# Search over share of Mo replaced by Ta for the target formation energy of ReMo3Te4S4 (Pm)

Target: a formation energy of -0.6676 eV/atom for ReMo3Te4S4 (Pm), tolerance 0.0090 eV/atom. Variable: share of Mo replaced by Ta. Calculations: PBE+D3(BJ) in GPAW. Calculations can be carried out for 0, 33.3, 66.7 and 100 % only, and at no other setting.

Starting at 100 %, the calculation gives -0.7008 eV/atom.
The extreme setting used first gave a value below the target, so the search continues on one side only, with 33.3 %. The result is -0.5998 eV/atom.
The last two runs, joined by a straight line, give an estimate of about 78 %. The next run is at 66.7 %, the nearest setting available, and gives -0.6644 eV/atom.
This satisfies the tolerance, so no further runs are needed. Total: three runs.

The following table records each run described above, in the order performed.

```json
[
  {"share replaced (%)": 100, "formation energy (eV/atom)": -0.7008},
  {"share replaced (%)": 33.3, "formation energy (eV/atom)": -0.5998},
  {"share replaced (%)": 66.7, "formation energy (eV/atom)": -0.6644}
]
```